**Finding a crystal with a chosen minimum direct gap among crystals of space group I4/mmm**

Calculations with PBEsol in CP2K 2026.2 are used to find, among 12 crystals of space group I4/mmm, one whose minimum direct gap is 1.423 eV within 0.100 eV. Candidates are taken one at a time. The table below gives the volume per atom of each candidate, taken from earlier calculations.

| candidate | volume per atom (Å³) |
|---|---|
| Sr2TiO4 | 13.51 |
| Zr2Hf3O10 | 10.62 |
| Sr2HfO4 | 14.94 |
| SnPb4Te5 | 34.15 |
| Bi2SO2 | 18.12 |
| BaS2 | 28.54 |
| BaSe2 | 33.14 |
| Ba2GeO4 | 15.25 |
| K2MgH4 | 14.46 |
| Sr4Bi2O | 31.85 |
| Sr2ZrO4 | 15.42 |
| BaC2 | 22.78 |

Among crystals of space group I4/mmm, a larger volume per atom has mostly gone with a smaller minimum direct gap in earlier results, and the choice of candidates is guided by this.

The first calculation, for Sr2ZrO4, yields 3.270 eV. The result is above the target, which points to a crystal with a larger volume per atom. BaS2, whose volume per atom is 28.54 Å³, gives 1.402 eV. This is the crystal sought, as its value is close enough to 1.423 eV.